Which of 11 oxygen-doped crystals that contain fluorine has a maximum gap near the Fermi level of 6.13 eV, within 0.20 eV? We calculate the maximum gap near the Fermi level with r2SCAN in VASP, one candidate at a time.

We already know the change in volume per atom of each candidate from earlier calculations:

```
candidate  crystal structure                     defect  change in volume (%)
BeF2                  P3_121  O-doped, cell of 27 atoms                   0.6
FeF3                    R-3c  O-doped, cell of 32 atoms                  −0.5
Al2GaF9                 Cmmm  O-doped, cell of 24 atoms                   0.6
LiHF2                   R-3m  O-doped, cell of 32 atoms                   0.5
Rb2SiF6                Fm-3m  O-doped, cell of 36 atoms                   0.5
LiF                 wurtzite  O-doped, cell of 36 atoms                   0.5
SrF2                fluorite  O-doped, cell of 24 atoms                   0.6
H4NF                  P6_3mc  O-doped, cell of 36 atoms                   1.4
CaCrF4                I4/mcm  O-doped, cell of 24 atoms                  −2.3
AlF3                    R-3c  O-doped, cell of 32 atoms                   0.2
BaIF                  P4/nmm  O-doped, cell of 24 atoms                   0.2
```

To choose, we use what earlier results show for oxygen-doped crystals that contain fluorine. Those with a larger change in volume per atom mostly have a larger maximum gap near the Fermi level as well.

The first candidate is O-doped FeF3. Its maximum gap near the Fermi level comes out as 0.57 eV. Too low. The next candidate should have a larger change in volume per atom. We choose O-doped H4NF, whose change in volume per atom is 1.4 %, and get 6.25 eV. That is close enough to 6.13 eV. This crystal is the one we wanted.